**Screening crystals that contain sodium by maximum zone-centre phonon frequency without LO shift**

We search 10 crystals that contain sodium for a maximum zone-centre phonon frequency without LO shift of 565.0 cm⁻¹ within 20.0 cm⁻¹, computing one candidate at a time with PBEsol in VASP. The following table shows, for each candidate, the mean nearest-neighbour distance that earlier calculations report.

| candidate | structure | mean nearest-neighbour distance (Å) |
|---|---|---|
| NaAgH2O2 | P2_12_12 | 1.3902 |
| NaCdSi | P4/nmm | 2.8430 |
| BaNaCeAsO6 | F-43m | 2.0984 |
| NaMgCuTe2 | P-4m2 | 2.8083 |
| NaAgHgTe2 | P-4m2 | 2.8796 |
| NaYAsBr | P4/mmm | 2.8594 |
| Na3P | Fm-3m | 2.9956 |
| BaNaP | P-62m | 3.0983 |
| CsNaCl2 | Cmcm | 2.9021 |
| CsNaS | P4/nmm | 3.0599 |

Earlier results for crystals that contain sodium show that a larger mean nearest-neighbour distance mostly goes with a lower maximum zone-centre phonon frequency without LO shift. We use this to choose the next candidate.

Na3P comes first, with a maximum zone-centre phonon frequency without LO shift of 202.2 cm⁻¹.

The result lies below the target. You move to a smaller mean nearest-neighbour distance and pick NaMgCuTe2 (2.8083 Å), which yields 286.4 cm⁻¹.

A straight line through the two latest results reaches the target at a mean nearest-neighbour distance of about 2.1886 Å. The best match left is BaNaCeAsO6 (2.0984 Å), and it yields 757.1 cm⁻¹.

None of the untried candidates has a mean nearest-neighbour distance between 2.0984 Å and 2.8083 Å, the range that the results and the search rule point to. The search therefore ends without a match after three runs. The closest value comes from BaNaCeAsO6: 757.1 cm⁻¹.